A target ionisation energy among sheets that contain lead

I have 8 sheets that contain lead to choose from and want one with an ionisation energy of 6.6 eV, within 0.1 eV. The ionisation energy is calculated with HSE06 in VASP, candidate by candidate. The geometries were fixed in advance by a relaxation with PBE, and these calculations used them as they were.

I start from the band gap of each candidate, known from earlier calculations:

| candidate | band gap (eV) |
|---|---|
| Ge6Pb2Se5S3 | 1.375 |
| PbI2 | 3.275 |
| PbBr2 | 3.637 |
| PbCl2 | 4.066 |
| SnPbI4 | 2.812 |
| SnPbO2 | 3.286 |
| PtPbSe4 | 0.491 |
| Pb3Br4Cl2 | 3.753 |

Among sheets that contain lead, a larger band gap mostly goes with a higher ionisation energy, as earlier results show. This tells me which candidate to try.

For Pb3Br4Cl2, the first crystal I calculate, the result is 7.8 eV. Too high, so the next candidate should have a smaller band gap. I pick SnPbI4, with 2.812 eV, which gives 6.6 eV. The result for SnPbI4, 6.6 eV, lies within the tolerance, so I stop here.